Finding the strain along [001] under uniaxial stress that gives LiC (Immm) a chosen mean nearest-neighbour distance

In this example, the question is at which strain along [001] under uniaxial stress the mean nearest-neighbour distance of LiC (Immm) reaches 1.723 Å, within 0.001 Å. To answer it, we run calculations with PBE in VASP 6.6.1. Before you choose, check which settings are available. The calculations exist only for -1.5, 0, +1.5 and +3 %.

To begin, a run at 0 % yields 1.727 Å. So far the value is too high. Since stretching a crystal usually moves its atoms apart, the next setting should lie on the side this points to, so we try −1.5 %. It gives 1.724 Å. This result is close enough to the target of 1.723 Å, and the search stops here after two runs.